### Screening crystals of space group P-3m1 for a target elastic constant C13

The aim is to identify, among 10 crystals of space group P-3m1, a crystal whose elastic constant C13 is 32.02 GPa within 3.00 GPa. Candidates are calculated sequentially with PET-OMat-S, using UPET. Values of volume per atom for the candidates, as obtained in earlier calculations, are collected below.

```
candidate    volume per atom (Å³)
MgPb2SeS2                   24.73
In3CuAu2Sn6                 27.23
CaMg2Bi2                    30.86
Al2PN                       11.90
TiAl2Pt3                    15.26
NaLiAg2Te2                  24.61
AgPtSn2                     22.66
Ti4Sn2CN                    14.82
ZnNiGe2                     16.26
Na2CoGeO4                   12.86
```

Earlier results for crystals of space group P-3m1 show that those with a larger volume per atom mostly have a lower elastic constant C13. This guides the choice of candidates. The first candidate is Ti4Sn2CN, with a calculated elastic constant C13 of 92.35 GPa. Since the value exceeds the target, the search moves to a larger volume per atom and takes In3CuAu2Sn6 (27.23 Å³). Its result is 26.98 GPa. From the last two results, a linear estimate locates the target at a volume per atom of about 26.27 Å³. MgPb2SeS2, at 24.73 Å³, is the closest candidate left and gives 38.33 GPa. The volume per atom of the wanted crystal is expected to lie between 24.73 Å³ and 27.23 Å³, according to the results to date and the rule that guided the search. No untried candidate falls within these bounds, so the search ends here. The closest value, 26.98 GPa, was obtained for In3CuAu2Sn6.